We calculate the volume per atom of Si2GeO6 (C222) with PBEsol in VASP 6.6.1 at several values of the pressure, and stop when it reaches 14.669 Å³ within 0.050 Å³. At present the workflow accepts just the settings 0, 3, 6 and 9 GPa.

The first result is 13.605 Å³, at 9 GPa. The current value is too low, and pressure lowers the volume per atom. The next run therefore uses 3 GPa and returns 14.293 Å³.

The last two runs define a straight line that meets the target at roughly -0.3 GPa. We take 0 GPa, the nearest available setting, and obtain 14.655 Å³. That meets the tolerance, and the search for 14.669 Å³ ends here.